We searched 8 crystals of two elements for one with a minimum direct gap of 1.0 eV (within 0.1 eV). Candidates were calculated one after another with HISS+SOC in the unnamed plane-wave code. Before these calculations, all structures had already been relaxed with r2SCAN.

For each candidate, the mean atomic mass was known beforehand:

```
candidate	structure	mean atomic mass (u)
HfO2	P2_1/c	70.16
ZnS	R3m	48.72
ZnS	P6_3mc	48.72
ZnSe	R3m	72.18
ZnTe	R3m	96.49
HgS	P6_3mc	116.33
ZnO	R3m	40.69
PbSe2	I4/mcm	121.71
```

For crystals of two elements, earlier results indicated that the minimum direct gap is mostly smaller where the mean atomic mass is higher. The choice was guided by this.

1. For ZnO, the first candidate, the result was 3.4 eV.
2. Since the result was too high, we chose ZnSe, with a higher mean atomic mass (72.18 u). Its result was 2.7 eV.
3. This was too high, so a crystal with a higher mean atomic mass came next: ZnTe, whose mean atomic mass is 96.49 u. It gave 2.3 eV.
4. The value was above the target. We moved to a higher mean atomic mass and took HgS (116.33 u), which gave 0.8 eV.

After four runs, the search was stopped. The earlier results and the search rule pointed to a mean atomic mass between 96.49 u and 116.33 u for a target of 1.0 eV. No untried candidate lay in that interval, and the nearest value found was 0.8 eV, for HgS.